We are given 14 crystals that contain tantalum and need one with a formation energy of −0.74 eV/atom, to within 0.10 eV/atom. Candidates are calculated one by one using PBE in VASP. The table gives the known mean atomic mass of the candidates.

<table>
<tr><th>candidate</th><th>structure</th><th>mean atomic mass (u)</th></tr>
<tr><td>Ta5WN6</td><td>P-31m</td><td>97.72</td></tr>
<tr><td>KLiTa2O6</td><td>Amm2</td><td>50.39</td></tr>
<tr><td>HfTiTaN3</td><td>Imm2</td><td>74.89</td></tr>
<tr><td>HfTa2N3</td><td>P-3m1</td><td>97.07</td></tr>
<tr><td>Ta3Nb2VN6</td><td>Pm</td><td>71.97</td></tr>
<tr><td>Ta5Fe4Sn4</td><td>I4/m</td><td>123.31</td></tr>
<tr><td>TaNbTe8</td><td>P422</td><td>129.47</td></tr>
<tr><td>Ta2IrRuO8</td><td>Cmmm</td><td>65.27</td></tr>
<tr><td>TiTa3C4</td><td>Pm-3m</td><td>79.85</td></tr>
<tr><td>Y2TaPO8</td><td>Cm</td><td>43.14</td></tr>
<tr><td>TaNbN2</td><td>Pm</td><td>75.47</td></tr>
<tr><td>BaSr2Ta3O9</td><td>P4/mmm</td><td>66.63</td></tr>
<tr><td>Ta3C2</td><td>R3m</td><td>113.37</td></tr>
<tr><td>TaCrMoC3</td><td>P3m1</td><td>60.82</td></tr>
</table>

Among crystals that contain tantalum, earlier results show that the formation energy is mostly higher where the mean atomic mass is higher. This rule guides the search.

For HfTiTaN3, the first candidate, the result is −1.47 eV/atom.

Too low, then. Next is HfTa2N3, whose mean atomic mass of 97.07 u is higher, and it yields −1.16 eV/atom.

Next, a linear estimate gives a mean atomic mass of about 127.12 u, and TaNbTe8, with 129.47 u, is the closest candidate left. It gives −0.29 eV/atom.

From a linear estimate, the target corresponds to a mean atomic mass near 112.71 u. The closest remaining crystal is Ta3C2, at 113.37 u, and its result is −0.56 eV/atom.

A straight line through the last two results puts the target at a mean atomic mass of about 102.64 u. Of the remaining candidates, Ta5WN6 (97.72 u) comes nearest and gives −0.82 eV/atom.

So Ta5WN6 is the answer, with −0.82 eV/atom, found after five runs.